To find the biaxial strain in the (001) plane that brings the density of SnO2 (rutile) to 6.765 g/cm³ (within 0.010 g/cm³), I ran a series of PET-MAD-S 1.6 calculations with UPET. The settings available are -0.75, 0, +0.75 and +1.5 %. No other values can be run.

A first calculation at 0 % comes out at 6.904 g/cm³.

The value so far is too high. Since stretching a crystal usually lowers its density, the next setting to try is +1.5 %, and that gives 6.768 g/cm³.

That meets the target within the tolerance, and the search ends here.